For SiGe (zinc blende), the aim is to find the biaxial strain in the (001) plane at which the Poisson's ratio becomes 0.2034, within 0.0010. This was done with PBEsol, using Quantum ESPRESSO. I should say that runs are possible at -1, -0.5, 0, +0.5 and +1 % and at nothing in between.

The first run was at 0 %, with a result of 0.2140.

This is above the target, but a single run doesn't show which way to move. A second run at +1 % gave 0.2036. That meets the target within the tolerance, so there was no need to go further. In all, the search used two runs.